## Selecting from crystals of three elements a crystal with a required effective electron mass

The question in this section is which of 9 crystals of three elements has an effective electron mass of 0.253 mₑ, to within 0.010 mₑ. The effective electron mass was calculated one candidate at a time with PBE in Quantum ESPRESSO 7.5. Earlier calculations give the minimum direct gap for every candidate, as shown in the following table.

```
candidate,minimum direct gap (eV)
Sc2Zn2O5 (P6_3/mmc),2.494
SnSiO4 (I-4),3.406
Sc3GaN4 (P-43m),1.952
Na3PSe4 (P-42_1c),1.116
AlInO3 (R3m),2.299
SnSiO4 (F-43m),2.796
LiInO2 (P-6m2),0.855
ScAlN2 (P4/mmm),0.753
SiAs2O7 (P6_3/m),2.862
```

In earlier results for crystals of three elements, the minimum direct gap and the effective electron mass mostly rise together, with a larger minimum direct gap going with a larger effective electron mass, and this guided the choice. The search started with Sc3GaN4, giving an effective electron mass of 0.353 mₑ. As this is too high, a crystal with a smaller minimum direct gap was needed, and Na3PSe4, at 1.116 eV, gives 0.550 mₑ. The rule of thumb does not work for Na3PSe4, whose result moved away from the target. The minimum direct gap is evidently not the whole story, and the search goes on. Since the result is too high, I moved to ScAlN2, whose minimum direct gap is smaller at 0.753 eV, and this gives 0.244 mₑ. This lies close enough to the target of 0.253 mₑ, so the search ended with this crystal after three runs.